## The strain along [11-20] under uniaxial stress at which BN (P6_3/mmc) reaches a given mean nearest-neighbour distance

The question here is what strain along [11-20] under uniaxial stress brings the mean nearest-neighbour distance of BN (P6_3/mmc) to 1.4399 Å, within 0.0006 Å. Runs with GFN1-xTB in tblite are used to find it. Calculations exist at -1.6, -0.8, 0, +0.8 and +1.6 %. Settings in between were not run.

The search starts at +1.6 %, where the result is 1.4465 Å. The value so far is too high. Since stretching a crystal usually moves its atoms apart, the next run uses 0 %, which gives 1.4462 Å. The result came closer to the target but did not reach it, so the search continues to -0.8 %. There the result is 1.4402 Å. That lies close enough to the target of 1.4399 Å, so no further runs are needed.

The table below lists all of the runs described above, in the order in which they were made.

```
strain (%)  mean nearest-neighbour distance (Å)
1.6                                      1.4465
0                                        1.4462
-0.8                                     1.4402
```